The biaxial strain in the (11-20) plane at which the band gap of ZnTe (wurtzite) reaches 2.104 eV, within 0.030 eV, was sought by calculations at the HSE06 level with the unnamed code. Calculations can be performed only at the following settings: 0, +1, +2 and +3 %.

The starting point was +2 %, for which 1.905 eV was found. The first value lies below the target. To establish which way to proceed, a second run was carried out at +3 %. The result was 1.758 eV.

According to a straight line through the last two runs, the target lies at about +0.6 %. The closest setting available, +1 %, gave 2.050 eV. As the last step fell short in the correct direction, the next run was performed at 0 %. It gave 2.190 eV. The target of 2.104 eV is bracketed by the results for 0 % and +1 %, two neighbouring settings, yet it is not met within the tolerance by either. Of the two, +1 % comes closest, with 2.050 eV. If a straight line is drawn between the results, the target is reached at about +0.6 %.